Using PBEsol+DMFT in w2dynamics 1.1.5 on the bands of Quantum ESPRESSO 7.5, we calculate the quasiparticle mass enhancement of 11 crystals of two elements one by one until a value of 1.07, within 0.10, is found. Structural relaxation had been carried out with PBEsol before the present calculations. DMFT describes the paramagnet at 600 K.

The following table lists the maximum lasting d-shell moment of the candidates, taken from earlier calculations.

| candidate | structure | max. lasting moment of a d shell (μB) |
|---|---|---|
| V3N | P-6m2 | 0.38 |
| TiPd | Pmma | 0.31 |
| GaFe3 | P6_3/mmc | 1.48 |
| Ni2Ir7 | P-31m | 0.15 |
| RuW | Pmma | 0.06 |
| AlFe | CsCl type | 0.57 |
| Co5Ni4 | I4/mmm | 0.94 |
| FeIr7 | Fm-3m | 1.34 |
| CoPt2 | I4/mmm | 1.31 |
| MnB | Cmcm | 1.07 |
| CoAg | P4/mmm | 1.67 |

For crystals of two elements, earlier results indicate that the quasiparticle mass enhancement is mostly larger where the maximum lasting d-shell moment is larger. This trend guides the search. For Co5Ni4, the first candidate, the quasiparticle mass enhancement comes out as 2.43. Being above the target, the result calls for a smaller maximum lasting d-shell moment. The next candidate, AlFe at 0.57 μB, gives 1.71. The linear estimate from the last two results places the target near a maximum lasting d-shell moment of 0.24 μB. The closest remaining candidate is TiPd, at 0.31 μB, which yields 1.27. From the last two results, a linear estimate suggests a maximum lasting d-shell moment of about 0.19 μB. Among the remaining crystals, Ni2Ir7 (0.15 μB) is closest, and its value is 1.16. This crystal is therefore the one sought, found after four runs.